## Finding the biaxial strain in the (0001) plane that gives MgZn2O3 (P3m1) a chosen volume per atom

We want to find the biaxial strain in the (0001) plane at which MgZn2O3 (P3m1) has a volume per atom of 11.77 Å³, give or take 0.01 Å³. To do so, we run calculations with PBEsol in SIESTA 5.4.2. Only the following settings can be computed: -0.75, 0, +0.75 and +1.5 %.

The first run, at 0 %, gives 11.84 Å³.

With the current result too high, physics offers a clear hint: stretching a crystal usually gives it more volume. Following that hint, the search moves to -0.75 %, which gives 11.77 Å³. This result is within the tolerance, which brings the search to an end.